We seek the biaxial strain in the (110) plane at which Al5In2As7 (I-4m2) attains a density of 4.22 g/cm³ to within 0.01 g/cm³, determining it through PBEsol calculations in VASP 6.6.1. Calculations are available only at -3, -1.5, 0, +1.5 and +3 %, so the answer has to be drawn from these settings.

A calculation at -1.5 % provides the starting value of 4.40 g/cm³. The result so far was too high, and since stretching a crystal usually lowers its density, the next run used +1.5 %, which gave 4.28 g/cm³. On a linear estimate the target lies at about +3.0 %, and at +3 %, the nearest setting available, one obtains 4.22 g/cm³. The result is therefore close enough to the target, and the search concluded after three runs.